This section looks for the pressure that gives Ba2ZrSnO6 (Fm-3m) a band gap of 4.10 eV, allowing a tolerance of 0.02 eV. The calculations were carried out with WC in PySCF. Before these calculations, the structures were relaxed using a different method, r2SCAN. It should be said that runs could only be carried out at 0, 1.5, 3 and 4.5 GPa, and no intermediate settings were considered.

I started at 3 GPa, which gives 4.21 eV. Since this is too high and a single run gives no direction, a second run followed at 4.5 GPa, giving 4.31 eV. A straight line through the last two runs reaches the target at about 1.3 GPa. The nearest available setting is 1.5 GPa, which gives 4.11 eV. Since this is within the tolerance, the search stopped at this point, having taken three runs.

A summary of each run, in the sequence in which they were made, is given in the table below.

| pressure (GPa) | band gap (eV) |
|---|---|
| 3 | 4.21 |
| 4.5 | 4.31 |
| 1.5 | 4.11 |